At what strain along [0001] under uniaxial stress does the volume per atom of In6SbAs5 (P3m1) come to 29.63 Å³, to within 0.02 Å³? I looked for it with r2SCAN, run in VASP 6.6.1. At the moment the only settings I can compute are -3, -2, -1 and 0 %.

At -3 %, the first result is 29.16 Å³. Right now the value is too low. Since stretching a crystal usually gives it more volume, I moved to -1 %. The value there is 29.47 Å³. From the last two runs, a linear estimate gives about 0.0 %. The closest available choice is 0 %. The result there is 29.63 Å³. That is within the tolerance, so the search stops here.